This search determines the pressure that brings the elastic constant C13 of ZrO2 (P4_2/nmc) to 127.47 GPa, within 3.00 GPa. Calculations use PBEsol and are performed in VASP. Runs are available only at the following settings: 0, 5, 10, 15 and 20 GPa.

Starting at 0 GPa, the result is 65.34 GPa. First run: boundary setting, value too low. Consequently only one direction is open. The next run, with 10 GPa, returns 101.01 GPa. Moving further in the same direction, to 20 GPa, gives 134.71 GPa. The target lies between the results at 10 GPa and 20 GPa. The next run is at 15 GPa, which lies between them, and gives 118.58 GPa. The search ends without a setting that satisfies the tolerance. Adjacent settings 15 GPa and 20 GPa bracket the target of 127.47 GPa, but both miss it by more than the tolerance. 20 GPa comes closest, with 134.71 GPa. By linear interpolation, the target would be reached at about 17.8 GPa.